The target is an effective hole mass of 3.608 mₑ, within 0.100 mₑ. There are 12 crystals of four elements to choose from. Candidates are calculated one by one, using mBJ in VASP. The crystal structures were relaxed beforehand with PBEsol. Earlier calculations give the minimum direct gap of each candidate. The table lists them.

| candidate | minimum direct gap (eV) |
|---|---|
| Na2WSnO6 (R-3) | 3.92 |
| Mg2Zn3CdS6 (P3m1) | 3.34 |
| AlBAsN (R3m) | 1.46 |
| Si2SnPbO8 (Imm2) | 2.47 |
| Lu2GaInO6 (P-3m1) | 2.83 |
| Sr3HfTi2O9 (P-3m1) | 3.55 |
| SiGe2SnO8 (C2) | 5.13 |
| MgTaNbO6 (P4_2nm) | 3.45 |
| HfTiSn2O8 (I-42m) | 3.88 |
| HfZn2GeO6 (R3) | 5.02 |
| AlGaInAs3 (P3m1) | 1.05 |
| TiSnPb2O6 (Imm2) | 2.97 |

Earlier results for crystals of four elements show a trend. Those with a larger minimum direct gap mostly have a larger effective hole mass. This guides the choice.

Start with TiSnPb2O6. The calculation gives 0.750 mₑ.

Too low. The next candidate needs a larger minimum direct gap. That is HfZn2GeO6, at 5.02 eV. Its result is 3.550 mₑ.

The value lies within the tolerance. The crystal we wanted has been found.